Calculations at the r2SCAN level with VASP were used to find the strain along [0001] under uniaxial stress for which the volume per atom of AuPt (WC type) equals 16.464 Å³ to within 0.006 Å³. Only the settings -1, -0.5, 0, +0.5 and +1 % could be sampled in the calculations.

The search was started at 0 %, where 16.429 Å³ was found.

The value obtained so far was too low. Since stretching a crystal usually gives it more volume, the search moved to +0.5 %, which gave 16.462 Å³.

This result agrees with the target within the tolerance, so that no further runs were required.